**Finding the strain along [100] under uniaxial stress that gives Si3C2 (Cm) the mean nearest-neighbour distance we want**

You wanted to know at which strain along [100] under uniaxial stress Si3C2 (Cm) has a mean nearest-neighbour distance of 1.8234 Å, to within 0.0010 Å. I ran Tersoff in LAMMPS at several settings to find out. Runs are possible at -3.6, -2.4, -1.2 and 0 % and at no setting in between.

First I tried 0 % and got 1.8304 Å. With the current value too high, and given that stretching a crystal usually moves its atoms apart, the sensible next step was −2.4 %. It produced 1.8200 Å. A linear estimate from the last two runs gives about −1.6 %. Running at −1.2 %, the nearest setting available, gave 1.8252 Å. Neither of the adjacent settings −2.4 % and −1.2 % gets within the tolerance, although 1.8234 Å lies between what they give. The best of them is −1.2 %, with 1.8252 Å. By linear interpolation the target would be reached at about −1.6 %, which is not one of the available settings.